Which of 14 crystals of three elements has a volume per atom of 10.273 Å³, within 0.900 Å³? To answer this, the volume per atom is calculated candidate by candidate at the PBE level using VASP 6.6.1. Each candidate is listed below together with its mean atomic mass, which is known beforehand.

```
candidate           mean atomic mass (u)
La3ScBr3 (Pm-3m)                     100
AlInP2 (R-3m)                         51
Nb8C7N (P-3m1)                        53
Mn20Ni3C6 (R3m)                       46
ZrHf3O8 (P-42m)                       63
Ca5Ni14B10 (Fmmm)                     39
Dy3Ga2Fe6 (Im-3m)                     87
ZnPb2S3 (I4/mmm)                      96
Li2AgF3 (P6_3/mcm)                    30
Tl5AgSe3 (P-62m)                     152
Ba3V2O7 (I4/mmm)                      52
MnPdAs (P-62m)                        79
Zr3FeRu (P6_3/m)                      86
TiNbMo2 (C2/m)                        83
```

Previous results for crystals of three elements reveal a positive correlation: those with a higher mean atomic mass mostly exhibit a larger volume per atom. This informs the order of evaluation.

We begin with Tl5AgSe3, for which the volume per atom is 32.816 Å³. With the value too high, a lower mean atomic mass is sought, and Nb8C7N (53 u) is selected. It returns 11.169 Å³. This crystal therefore meets the criterion of 10.273 Å³, and the search concludes after two runs.